Finding the biaxial strain in the (0001) plane at which Si3Ge (R3m) reaches a target minimum direct gap

Question: at which biaxial strain in the (0001) plane does the minimum direct gap of Si3Ge (R3m) reach 1.06 eV, within 0.05 eV? Calculations with PBE in FLEUR answer it. Runs are possible only at -3, -1.5, 0, +1.5 and +3 %.

The first try uses -3 % and yields 1.33 eV.

The first run uses the setting at one end of the range and gives a value that is too high. Only settings on one side remain, so -1.5 % comes next. It gives 1.22 eV.

By a straight line through the two latest runs, the target falls at about +0.7 %. The closest setting, 0 %, yields 1.03 eV.

This meets the target of 1.06 eV within the tolerance, and the search stops.